Target: a mean nearest-neighbour distance of 2.561 Å for HfS2 (CdI2 type), give or take 0.006 Å. The setting to find is the share of S replaced by Se. Calculations are done with PET-MAD-S 1.6+D3(BJ) in UPET. The available settings are 0, 25, 50, 75 and 100 %. There are no runs at any other setting.

The first run is at 50 % and gives 2.578 Å. Too high, and one run alone gives no direction. At 75 % the result is 2.601 Å. On a straight line through the last two results, the target sits at about 32 %. At 25 %, the nearest setting, we get 2.559 Å. Inside the tolerance. The search finishes after three runs.